This report follows a search among 10 films with (100) faces that contain antimony. The target is a work function of 4.638 eV within 0.080 eV, and we calculate each candidate with PBE in VASP.

The following table collects the mean nearest-neighbour distance of the candidates from earlier calculations.

| candidate | crystal structure | film | mean nearest-neighbour distance (Å) |
|---|---|---|---|
| BaCuSbF(100) | P4/nmm | 4.5 Å | 2.567 |
| AlNi2Sb(100) | Pmn2_1 | 5.8 Å | 2.455 |
| RuSb2(100) | Pnnm | 6.0 Å | 2.562 |
| La4BiSb(100) | I4mm | 4.7 Å | 3.247 |
| TiGaSb(100) | Fdd2 | 4.0 Å | 2.634 |
| CoSbS(100) | Pmn2_1 | 7.3 Å | 2.244 |
| La2Sb(100) | I4/mmm | 9.3 Å | 3.268 |
| Ni3Sb(100) | Pmmn | 6.4 Å | 2.572 |
| LaCuSbO(100) | P4/nmm | 4.1 Å | 2.397 |
| Ni2Sb3P(100) | – | 10 Å, P at the surface | 2.390 |

Among films with (100) faces that contain antimony, a larger mean nearest-neighbour distance mostly goes with a smaller work function, according to earlier results. The search uses this to pick candidates. The search begins with RuSb2(100). Its work function is 4.457 eV. To bring the value up, we take AlNi2Sb(100), a crystal with a smaller mean nearest-neighbour distance of 2.455 Å. The result is 4.677 eV. The result identifies this crystal as the one sought, which completes the search.